**Screening crystals of space group P-4m2 by formation energy**

Which of 12 crystals of space group P-4m2 has a formation energy of -0.5579 eV/atom, within 0.1000 eV/atom? I worked through them one at a time with SevenNet-l3i5+D3(BJ) calculations in SevenNet.

From earlier calculations I already had the mean nearest-neighbour distance of each candidate:

```
candidate,mean nearest-neighbour distance (Å)
TiSiS4,2.21
ScNbO4,2.03
GaAlN2,1.91
Zr2NiPtGe2,2.56
HgIBr,2.76
HfSiO4,1.88
ScTaO4,2.02
ZnCdSe2,2.51
HgIF,2.54
YNbO4,2.13
LaNbO4,2.19
YTaO4,2.14
```

I chose the next candidate using a trend from earlier results: for crystals of space group P-4m2, a larger mean nearest-neighbour distance mostly means a higher formation energy.

The first candidate is Zr2NiPtGe2, and its formation energy comes out as -0.8844 eV/atom. To bring the value up, HgIBr is chosen for its larger mean nearest-neighbour distance (2.76 Å). Result: -0.5946 eV/atom. This crystal is the one I was searching for.